# Selecting a crystal with a prescribed minimum direct gap from crystals of space group Cm

Which of 12 crystals of space group Cm has a minimum direct gap of 0.976 eV, within 0.100 eV? The minimum direct gap is calculated with PBE in Quantum ESPRESSO for one candidate at a time.

The following table gives the known mean atomic mass of every candidate.

| candidate | mean atomic mass (u) |
|---|---|
| MgBe3O4 | 14.42 |
| Lu3GaO6 | 69.06 |
| AlGaO3 | 28.94 |
| NaZrTiBiO6 | 46.71 |
| GeSnTeSe | 99.48 |
| Al5GaAs4P2 | 47.19 |
| MgH4BrClO2 | 19.52 |
| Al2B2PN3 | 18.57 |
| AlGaIn3P5 | 59.60 |
| SiGe2SnS5 | 50.26 |
| Mg6Se5S | 47.73 |
| MgZn2CdO4 | 41.43 |

Within crystals of space group Cm, earlier results link a higher mean atomic mass to a smaller value of minimum direct gap in most cases. The candidates are chosen accordingly. The first candidate is Al5GaAs4P2, with a minimum direct gap of 1.694 eV. Too high a value calls for a higher mean atomic mass, so AlGaIn3P5 (59.60 u) follows. It gives 0.980 eV. The crystal therefore meets the requirement, and no further candidate is examined.